At which biaxial strain in the (001) plane does the density of CuAuSn4Bi4 (C2) reach 9.26 g/cm³, within 0.01 g/cm³? Calculations with SevenNet-0 in SevenNet answer this. A run can be set up at 0, +0.8, +1.6 and +2.4 %, but not at any other setting.

At 0 %, the first value is 9.33 g/cm³. So far the result is too high. It is known that stretching a crystal usually lowers its density. This points to +0.8 % as the next setting, which gives 9.26 g/cm³. This is within the tolerance. The search is complete.